### Search for the pressure at which LiBS2 (R3m) reaches a target density

Sought: the pressure at which LiBS2 (R3m) has a density of 2.381 g/cm³, within 0.010 g/cm³. Calculated with PBE in GPAW. The available settings are limited to 0, 2, 4, 6 and 8 GPa.

First run at 0 GPa: 2.207 g/cm³. So far the result is too low, and because pressure raises the density, the search moves to 4 GPa: 2.343 g/cm³. The last two runs, joined by a straight line, put the target at about 5.1 GPa. The run at 6 GPa, nearest available, gives 2.402 g/cm³. Between the neighbouring settings 4 GPa and 6 GPa the result passes 2.381 g/cm³ without either coming within the tolerance. The nearest result is 2.402 g/cm³, for 6 GPa. A straight line between the two gives the target at about 5.3 GPa.